Calculations with PW91 in GPAW serve to locate the biaxial strain in the (010) plane at which WMo (Cmmm) reaches a strain normal to the plane of 1.386 %, within 0.100 %. Runs are possible at -1.5, -0.75, +0.75 and +1.5 % only, so the answer has to be one of these settings.

Starting at +1.5 %, the calculation gives -1.334 %.

With the value too low, the choice of the next setting follows from the fact that a crystal that is stretched in a plane usually gets thinner across it. It is -0.75 %, with a result of 0.677 %.

A straight line through the last two runs reaches the target at about -1.54 %. The nearest available setting is -1.5 %, which gives 1.348 %.

The run at -1.5 % gives 1.348 %, which meets the target of 1.386 %, after three runs in all.